At what biaxial strain in its plane does the maximum zone-centre phonon frequency without LO shift of BiSbSe3 (single layer) reach 195.74 cm⁻¹, to within 1.00 cm⁻¹? We answer this with PBEsol calculations in GPAW. Since calculations could be done at -2, -1, 0, +1 and +2 % only, the question must be answered among these values.

We begin at 0 % and obtain 200.71 cm⁻¹.

Too high so far. Since one run alone does not show which way to go, a second one follows at -1 %, yielding 206.14 cm⁻¹.

A linear estimate based on the last two results gives about +0.9 %. The closest setting available is +1 %, and there the result is 195.21 cm⁻¹.

We have thus reached 195.74 cm⁻¹ within the tolerance, and the search finishes here.